### Finding the biaxial strain in the (10-10) plane that gives BaHfFe2O6 (R3) a target volume per atom

Target: a volume per atom of 12.548 Å³ ± 0.030 Å³ for BaHfFe2O6 (R3). The setting varied is biaxial strain in the (10-10) plane, and each run is a PBE calculation in VASP. The available settings are limited to -2, -1, 0, +1 and +2 %.

A first calculation at 0 % returns 12.691 Å³. The current value is too high, and stretching a crystal usually gives it more volume. The search therefore continued with −2 %, which produced 12.368 Å³. The last two runs, joined by a straight line, point to about −0.9 %. Taking the nearest available setting, −1 %, gives 12.527 Å³. The result falls within the tolerance, which completes the search.